A crystal with a set change in volume per atom among chlorine-doped crystals

Target: a change in volume per atom of 1.610 %, within 0.050 %. Candidates: 9 chlorine-doped crystals. Method: PBE+D3(BJ) in VASP, one candidate per run.

Earlier calculations give the distance to the site's neighbours of each candidate:

\begin{tabular}{lrrr}
\hline
candidate & crystal structure & defect & mean distance to neighbours (Å) \\
\hline
Hf2Te2SeS & P3m1 & Cl-doped, cell of 24 atoms & 2.7045 \\
WMoSe2S2 & P3m1 & Cl-doped, cell of 24 atoms & 2.5096 \\
Hf2TeSe3 & P3m1 & Cl-doped, cell of 24 atoms & 2.7133 \\
Hf2SnS6 & P-3m1 & Cl-doped, cell of 36 atoms & 2.6525 \\
Zr2Pt3Se8S2 & P-3m1 & Cl-doped, cell of 45 atoms & 2.7199 \\
SnTeS & P3m1 & Cl-doped, cell of 24 atoms & 2.8265 \\
Mo2TeSe2S & P-3m1 & Cl-doped, cell of 36 atoms & 2.4821 \\
W3MoTe2Se6 & P3m1 & Cl-doped, cell of 48 atoms & 2.5006 \\
WMoTe2S2 & P3m1 & Cl-doped, cell of 24 atoms & 2.4990 \\
\hline
\end{tabular}

Within chlorine-doped crystals, earlier results indicate that the change in volume per atom is mostly larger where the distance to the site's neighbours is larger. This guides which candidate comes next.

The search starts with Cl-doped Zr2Pt3Se8S2, which gives 0.539 %.

Below the target. Next is Cl-doped SnTeS, whose distance to the site's neighbours is larger at 2.8265 Å, giving 1.604 %.

The target is met by Cl-doped SnTeS, at 1.604 %, after two runs.